YAlO3 (P6_3/mmc): the biaxial strain in the (11-20) plane that gives the wanted minimum direct gap

Calculations with vdW-DF-C09 in SIESTA 5.4.2 are used to find the biaxial strain in the (11-20) plane at which YAlO3 (P6_3/mmc) has a minimum direct gap of 3.806 eV, to within 0.020 eV. Calculations are available for 0, +1.5, +3 and +4.5 % only.

The first calculation, at 0 %, results in 3.895 eV. A value that is too high was obtained in the first run, which used the extreme setting. Only one side is therefore left, and +3 % is run next, giving 3.673 eV. The target is estimated at about +1.2 % by a straight line through the last two points. A run at +1.5 %, the nearest available setting, gives 3.796 eV. The target is thus met within the tolerance after three runs.